Screening crystals of the CsCl type for a given linear thermal expansion coefficient at 300 K

Target: a linear thermal expansion coefficient at 300 K of 10 ×10⁻⁶/K, within 2 ×10⁻⁶/K, among 9 crystals of the CsCl type. Candidates are computed one by one using PET-OMAD-S in UPET.

Each candidate's bulk modulus, from earlier calculations:

<table>
<tr><th>candidate</th><th>bulk modulus (GPa)</th></tr>
<tr><td>LiHg</td><td>38</td></tr>
<tr><td>BeNi</td><td>178</td></tr>
<tr><td>CsBr</td><td>15</td></tr>
<tr><td>CsCl</td><td>18</td></tr>
<tr><td>AlRh</td><td>190</td></tr>
<tr><td>AlNi</td><td>156</td></tr>
<tr><td>ScZn</td><td>75</td></tr>
<tr><td>LiMg</td><td>25</td></tr>
<tr><td>CsI</td><td>12</td></tr>
</table>

The choice is guided by earlier results for crystals of the CsCl type: where the bulk modulus is higher, the linear thermal expansion coefficient at 300 K is mostly smaller. Starting with CsI, the linear thermal expansion coefficient at 300 K comes out as 44 ×10⁻⁶/K. Above the target, hence AlNi next, whose bulk modulus of 156 GPa is higher. Result: 14 ×10⁻⁶/K. From a straight line through the last two points, the bulk modulus should be near 175 GPa. We choose BeNi, with 178 GPa, and obtain 11 ×10⁻⁶/K. The result is within tolerance, so this is the crystal sought, and the search ends after three runs.